Among 12 crystals of space group P3m1, one with a volume per atom of 23.142 Å³, within 0.500 Å³, was sought by calculating candidates in sequence with UPET and PET-MAD-S 1.6.

The candidates and their known mean atomic masses are as follows.

| candidate | mean atomic mass (u) |
|---|---|
| Sn7C | 105.37 |
| AlGa2InP4 | 50.64 |
| MgZn4Cd3Se8 | 78.43 |
| HfHgSbN | 128.71 |
| CuInS2 | 60.62 |
| MgZn2Hg3S6 | 79.10 |
| Si2SnPbC2 | 67.68 |
| SiGe6Sn | 72.82 |
| AlIn2B5N8 | 26.42 |
| Al8Sb3As3P2 | 54.24 |
| Ga2In2BiSbP2 | 95.22 |
| KTiTlF6 | 45.04 |

In earlier results for crystals of space group P3m1, those with a higher mean atomic mass mostly had a larger volume per atom. I relied on this when choosing the next candidate. I began with AlGa2InP4, which gave 21.643 Å³. As the result was below the target, the next candidate needed a higher mean atomic mass. CuInS2, with 60.62 u, gave 21.240 Å³. The result for CuInS2 moved away from the target, against the rule of thumb, so the mean atomic mass is not all that counts. With the result too low, a higher mean atomic mass was called for, and Si2SnPbC2 (67.68 u) came next, giving 16.807 Å³. Against expectation, Si2SnPbC2 moved the value away from the target, and the mean atomic mass is therefore not the whole story. To bring the value up, I chose Ga2In2BiSbP2, whose mean atomic mass is higher at 95.22 u. Its result was 28.035 Å³. I estimated the required mean atomic mass at about 83.22 u with a straight line through the last two points. MgZn2Hg3S6, at 79.10 u, was the closest match left and gave 23.261 Å³. This crystal is the one that was sought, and the search ended after five runs.